We look for the biaxial strain in the (001) plane that brings the in-plane stress of BaO (rock salt) to 2.127 GPa, allowing a deviation of 0.400 GPa. Each run uses LDA in Quantum ESPRESSO. The available settings are -2.4, -1.2, +1.2 and +2.4 %, and no other values can be run.

The search begins with a run at -1.2 %, which gives -2.262 GPa.

The value so far is too low. Since more stretching needs more tensile stress, the next setting to try is +1.2 %, which gives 1.915 GPa.

The search is therefore complete after two runs, with the result within the tolerance.